**Mean nearest-neighbour distance among crystals that contain silver**

Our aim was to find a candidate among 12 crystals that contain silver with a mean nearest-neighbour distance within 0.030 Å of 2.071 Å. The calculations were done one crystal at a time in Quantum ESPRESSO with PBEsol. The table below lists the mean atomic mass of each candidate, which we already know.

| candidate | structure | mean atomic mass (u) |
|---|---|---|
| TaCo2Ag | P4/mmm | 101.7 |
| InAgO | Cmme | 79.6 |
| CdAg3 | Pnnm | 109.0 |
| YAg3Si2 | P6/mmm | 78.1 |
| LiAgH2 | R-3m | 29.2 |
| CoCu2Ag | R3m | 73.5 |
| KAg3Br4 | Pm-3m | 85.3 |
| NaAg3Cl4 | Pm-3m | 61.1 |
| InCuAg2 | P3m1 | 98.5 |
| InAg5SnSb | Pmm2 | 111.8 |
| Mg2AgRh | Heusler | 64.8 |
| In2Ag3Au2Pd3 | Pm | 126.6 |

Previous results for crystals that contain silver suggest that the mean atomic mass and the mean nearest-neighbour distance tend to rise together: a higher mean atomic mass mostly means a larger mean nearest-neighbour distance. We let this guide our choice.

The first candidate is InCuAg2, and its mean nearest-neighbour distance comes out as 2.727 Å. The value is above the target, so we picked LiAgH2, which has a lower mean atomic mass (29.2 u). Its result is 2.074 Å. That is close enough, so this is the one.